## Finding a crystal with a given Debye temperature among crystals of space group Cc that contain sulfur

Among 11 crystals of space group Cc that contain sulfur, which one has a Debye temperature close to 255 K? We accept anything within 6 K. Each run is a PBEsol calculation in the unnamed code. Earlier calculations already give the volume per atom for each candidate. The table shows them.

```
candidate    volume per atom (Å³)
In2SeS2                    26.381
GaInTeS2                   28.128
CdAg2SnTe3S                30.230
Al2TeSeS                   26.350
GaCuTeS                    22.145
In2TeS2                    28.726
Ag2HgSnTe3S                30.360
InCuSeS                    22.335
AlGaTeS2                   25.038
GaCuSeS                    19.796
NaH3SO5                    10.774
```

Here is a rule of thumb for crystals of space group Cc that contain sulfur. When the volume per atom is larger, the Debye temperature is mostly lower. Earlier results support this, and we use it to choose.

We start with GaCuSeS. The result is 319 K. The value is above the target. Next comes a crystal with a larger volume per atom: AlGaTeS2, at 25.038 Å³. Its result is 256 K. This meets 255 K within the tolerance. So the search has found its crystal.